Target: a maximum gap near the Fermi level of 1.610 eV within 0.060 eV, among 11 antimony-doped crystals. Each candidate is calculated in turn with LDA in CP2K 2026.2. For each candidate, the distance to the site's neighbours from earlier calculations is as follows.

| candidate | crystal structure | defect | mean distance to neighbours (Å) |
|---|---|---|---|
| SiBi4Te7 | P-3m1 | Sb-doped, cell of 48 atoms | 3.09 |
| GeSn3O8 | P2 | Sb-doped, cell of 24 atoms | 2.06 |
| Si3Ge3N8 | P-6 | Sb-doped, cell of 28 atoms | 2.04 |
| SiH | P-3m1 | Sb-doped, cell of 36 atoms | 1.70 |
| Mg2Ge | antifluorite | Sb-doped, cell of 24 atoms | 2.93 |
| Mo2TeSe3 | P3m1 | Sb-doped, −1.5% biaxial strain in the (0001) plane, cell of 54 atoms | 2.71 |
| SiGeO4 | Cmmm | Sb-doped, cell of 24 atoms | 2.04 |
| Si2GeC | I-42d | Sb-doped, cell of 32 atoms | 2.50 |
| Si7Ge | P3m1 | Sb-doped, cell of 32 atoms | 2.53 |
| MgGeP2 | I-42d | Sb-doped, cell of 32 atoms | 2.57 |
| Si3SnO8 | P2/m | Sb-doped, cell of 48 atoms | 2.06 |

The choice is guided by earlier results for antimony-doped crystals: where the distance to the site's neighbours is larger, the maximum gap near the Fermi level is mostly smaller. The search starts with Sb-doped GeSn3O8, whose maximum gap near the Fermi level comes out as 0.885 eV. This is too low, so a crystal with a smaller distance to the site's neighbours comes next: Sb-doped SiH, with 1.70 Å. It gives 1.610 eV. This crystal meets the target 1.610 eV within the tolerance and ends the search after two runs.